Among 9 point defects in crystals that contain mercury, one with a change in volume per atom of -0.676 %, within 0.100 %, was to be found. Candidates were calculated one at a time with PBE+D3 in CP2K.

Earlier calculations have already provided the distance to the site's neighbours of every candidate. These values are listed here:

```
candidate   crystal structure                      defect  mean distance to neighbours (Å)
Cd3Hg2Te5               I-4m2                      20% As                           2.6370
Cd2HgTe2Se               P3m1                    12.5% As                           2.5795
CdHgTeSe                  R3m  In-doped, cell of 28 atoms                           2.7685
Ag5Hg                    P3m1                      10% Au                           2.9112
Cd5HgTe3S3               P3m1   P-doped, cell of 36 atoms                           2.4992
CdHgI4                  P-4m2                    12.5% Te                           2.7972
HgS                    P3_221  Zn-doped, cell of 24 atoms                           2.3405
HgCdTe2                   R3m  Al-doped, cell of 28 atoms                           2.6618
K4HgP2                   R-3m  Sr-doped, cell of 28 atoms                           3.6210
```

Among point defects in crystals that contain mercury, earlier results indicate that the change in volume per atom is mostly larger where the distance to the site's neighbours is larger. This served as a guide in the search.

A value of -2.076 % was obtained for P-doped Cd5HgTe3S3, the first candidate. Too low, so the search moved to a larger distance to the site's neighbours, choosing In-doped CdHgTeSe at 2.7685 Å. It gave 0.975 %. A linear estimate from the last two results places the target at a distance to the site's neighbours of about 2.6228 Å. The nearest remaining candidate is Cd3Hg2Te5 with 20% As, at 2.6370 Å, which gave -4.773 %. To bring the result up, Al-doped HgCdTe2 was taken next, as its distance to the site's neighbours of 2.6618 Å is larger. It gave -0.632 %. The tolerance is met, so this is the crystal that was being looked for.